To find the pressure that gives BiOF (P4/nmm) a band gap of 3.15 eV within 0.01 eV, I ran PBEsol calculations in the unnamed code. Settings other than -1, 0, 0.7, 1.5 and 5 GPa cannot be run.

I started at 0 GPa, which gives 3.17 eV. The value is too high. With only one run the direction is unknown, so I tried -1 GPa, which gives 3.14 eV. That is within the tolerance of the target, so the search ends here. An interpolation between the runs places exactly 3.15 eV at about -0.667 GPa.